**Locating a crystal with a given surface energy among films with (0001) faces**

Using UPET with PET-OMat-S, we calculate the surface energy of 9 films with (0001) faces, one at a time, looking for a value of 1.848 J/m² within 0.060 J/m². For each candidate the mean nearest-neighbour distance is known from earlier work, and the values are shown below.

| candidate | crystal structure | film | mean nearest-neighbour distance (Å) |
|---|---|---|---|
| Mg(0001) | hcp | 15.4 Å | 3.16 |
| Ag(0001) | R-3m | 7.1 Å | 2.93 |
| Li(0001) | hcp | 20.0 Å | 3.00 |
| Ge3N4(0001) | P6_3/m | 6.2 Å | 1.80 |
| Mg3Sn(0001) | P6_3/mmc | 13.0 Å | 3.12 |
| Ce2O3(0001) | P-3m1 | 5.9 Å | 2.38 |
| Ti(0001) | P6/mmm | 9.3 Å | 2.65 |
| Ni(0001) | hcp | 18.1 Å | 2.47 |
| WSi2(0001) | P6_222 | 4.4 Å | 2.52 |

For films with (0001) faces, previous calculations suggest that as the mean nearest-neighbour distance rises, the surface energy tends to fall. We choose the next candidate on that basis.

1. The first candidate is Ni(0001), whose surface energy comes out at 1.954 J/m².
2. The result is above the target, so we move to a crystal with a larger mean nearest-neighbour distance. We choose WSi2(0001) (2.52 Å), which gives 1.906 J/m².

As this falls within the tolerance, the search ends with this crystal, after two runs in total.